## Finding the biaxial strain in the (001) plane that gives Ga2Cu (P4/mmm) its desired density

The aim here is to find the biaxial strain in the (001) plane at which Ga2Cu (P4/mmm) attains a density of 7.251 g/cm³, to within 0.009 g/cm³. The answer comes from calculations with MACE-MPA-0, run in MACE. Within this study, a crystal can be computed at -2.25, -1.5, -0.75 and 0 % only.

A first calculation at 0 % yields 7.121 g/cm³.

It is well established that stretching a crystal usually lowers its density. As the current result was too low, the setting -0.75 % was the sensible next choice, and it returned 7.184 g/cm³.

A linear estimate from the two most recent results points to roughly -1.55 %. The closest setting that can be used is -1.5 %, and it yields 7.247 g/cm³.

The value is acceptably close to 7.251 g/cm³, and no further runs are required.

The table below lists every run described above, in the order in which the runs were carried out.

\begin{tabular}{lr}
\hline
strain (\%) & density (g/cm³) \\
\hline
0 & 7.121 \\
-0.75 & 7.184 \\
-1.5 & 7.247 \\
\hline
\end{tabular}